The biaxial strain in the (001) plane at which ZrFe2Si2 (I4/mmm) reaches a target strain normal to the plane

At which biaxial strain in the (001) plane does the strain normal to the plane of ZrFe2Si2 (I4/mmm) reach -2.311 %, within 0.300 %? MACE-MPA-0 calculations in MACE answer this. Only -2.4, -1.2, +1.2 and +2.4 % are available as settings for the runs.

A first run at +1.2 % returns -1.612 %. The current result is too high. We use the fact that a crystal that is stretched in a plane usually gets thinner across it and choose +2.4 % as the next setting. This run gives -3.091 %. No available setting meets the tolerance. The neighbours +1.2 % and +2.4 % bracket the target -2.311 %, and +1.2 % comes closest with -1.612 %. Linear interpolation between them puts the target at about +1.8 %.